Which of 8 sheets that contain tellurium has an interlayer binding energy of 0.340 J/m², within 0.007 J/m²? The interlayer binding energy is calculated for one candidate at a time with rVV10 in the unnamed code. Known layer spacings from earlier calculations, one per candidate:

```
candidate,form,layer spacing (Å)
GePbTeSe2,"parallel, Se over Pb",10.2114
WTeSe,"parallel, Se over a hollow",6.9020
As2Te2S,"parallel, Te over S",9.7157
BiSbTeSe2,"parallel, Se over Se",10.8557
GaGeSbTe4,"parallel, Te over Te",14.7593
SnSb2Te4,"parallel, Te over Te",15.1228
GeBi2Te3Se,"parallel, Se over Bi",14.4200
SnBiSbTe4,"parallel, Te over a deeper Te",14.1104
```

Among sheets that contain tellurium, a larger layer spacing has mostly gone with a lower interlayer binding energy in earlier results, and the search uses this.

1. The first calculation, for GeBi2Te3Se, gives an interlayer binding energy of 0.354 J/m².
2. The value is too high. Moving to a larger layer spacing, we take GaGeSbTe4, whose layer spacing is 14.7593 Å, and obtain 0.336 J/m².

The result meets the target, so this crystal ends the search.